Adjusting biaxial strain in the (11-20) plane to reach a target mean nearest-neighbour distance in GaAlP2 (P3m1)

At which biaxial strain in the (11-20) plane does the mean nearest-neighbour distance of GaAlP2 (P3m1) come to 2.363 Å, to within 0.002 Å? This question is addressed through SevenNet-l3i5 calculations carried out in SevenNet. It should be noted that results can be obtained only at -2.4, -1.2, 0, +1.2 and +2.4 %.

The initial run was made at 0 % and produced 2.379 Å. The value obtained so far is too high. Since stretching a crystal usually moves its atoms apart, the next run was made at -2.4 %, which gives 2.350 Å. On a straight-line estimate through the last two results, the target lies at about -1.3 %. The next run was therefore made at -1.2 %, the nearest possible setting, and gave 2.364 Å. The tolerance is met, and the search is accordingly closed.